At what biaxial strain in the (001) plane does the volume per atom of Si3Ge3N8 (C2) reach 10.722 Å³, within 0.020 Å³? We answer this with SevenNet-0 calculations in SevenNet. Pick from -1.6, -0.8, 0, +0.8 and +1.6 %. Those are the only settings we can run.

At 0 %, the first run gives 10.620 Å³.

With the value too low, we look to what we know: stretching a crystal usually gives it more volume. This points to +0.8 %, which gives 10.736 Å³.

That falls within the tolerance. We are done after two runs.

An interpolation between the runs puts exactly 10.722 Å³ at roughly +0.703 %.